This memo reports a search for the pressure at which Rb (bcc) has a mean nearest-neighbour distance of 4.06 Å, to within 0.05 Å. All runs use AM05 in VASP 6.6.1. Only the following settings can be checked: 0, 1.5, 3, 4.5 and 6 GPa.

The first run, at 0 GPa, gives 4.91 Å. At this stage the value is too high. Given that pressure usually brings the atoms closer together, 1.5 GPa is the setting to try. It returns 4.42 Å. A straight line through the last two runs reaches the target at about 2.6 GPa. The nearest available setting is 3 GPa, which gives 4.19 Å. On a linear estimate the target lies at about 3.8 GPa. Running at the nearest available setting, 4.5 GPa, yields 4.04 Å. Result within tolerance: 4.5 GPa, giving 4.04 Å. Runs made: four runs.